Aim: a crystal among 12 sheets that contain scandium with a minimum direct gap of 1.4 eV, within 0.1 eV. Method: r2SCAN in the unnamed plane-wave code, one candidate at a time. Earlier calculations give the following mean nearest-neighbour distance for the candidates.

```json
[
  {"candidate": "ScBiSb2S6", "mean nearest-neighbour distance (Å)": 2.5628},
  {"candidate": "Sc2SnTe4", "mean nearest-neighbour distance (Å)": 2.9638},
  {"candidate": "Sc3BiTe5Se", "mean nearest-neighbour distance (Å)": 2.8272},
  {"candidate": "ScBiSb2Se6", "mean nearest-neighbour distance (Å)": 2.7265},
  {"candidate": "Sc3AsTe5Se", "mean nearest-neighbour distance (Å)": 2.7515},
  {"candidate": "ScBiSb2Te6", "mean nearest-neighbour distance (Å)": 2.9600},
  {"candidate": "Sc2Sb4Te9", "mean nearest-neighbour distance (Å)": 2.9565},
  {"candidate": "ScTeCl", "mean nearest-neighbour distance (Å)": 2.4497},
  {"candidate": "Sc6Te4Se4S", "mean nearest-neighbour distance (Å)": 2.7390},
  {"candidate": "ScInSe3", "mean nearest-neighbour distance (Å)": 2.6630},
  {"candidate": "ScGeSbTe4", "mean nearest-neighbour distance (Å)": 2.8934},
  {"candidate": "Sc2TeSeS", "mean nearest-neighbour distance (Å)": 2.6548}
]
```

Guide for the search: among sheets that contain scandium, earlier results show that a larger mean nearest-neighbour distance mostly comes with a smaller minimum direct gap. The first candidate is ScBiSb2Se6, which gives 1.6 eV. Since the result exceeds the target, I choose Sc3AsTe5Se, with a larger mean nearest-neighbour distance of 2.7515 Å. It yields 0.6 eV. Since the result falls short of the target, I choose Sc6Te4Se4S, with a smaller mean nearest-neighbour distance of 2.7390 Å. It yields 1.4 eV. The result is close enough to 1.4 eV, so this crystal is my answer.